## Adjustment of biaxial strain in the (111) plane to obtain a prescribed mean nearest-neighbour distance for Ge (diamond)

The target is a mean nearest-neighbour distance of 2.483 Å for Ge (diamond), with an accepted deviation of 0.003 Å. The required biaxial strain in the (111) plane is found from a series of PBE calculations in VASP. Runs are restricted to the settings -2, -1, 0, +1 and +2 %.

At 0 %, a value of 2.493 Å is obtained in the first run. Because stretching a crystal usually moves its atoms apart and the current value is too high, -2 % is chosen for the next run. It yields 2.460 Å. The last two runs are joined by a straight line, which meets the target at roughly -0.6 %. A run at -1 %, the nearest available setting, yields 2.477 Å. The search is closed without a setting that meets the tolerance. For -1 % and 0 %, neighbouring settings, the results enclose the target of 2.483 Å, but both miss it by more than allowed. -1 % gives the closer result, 2.477 Å. From a linear fit through the two results, about -0.6 % is estimated for the target.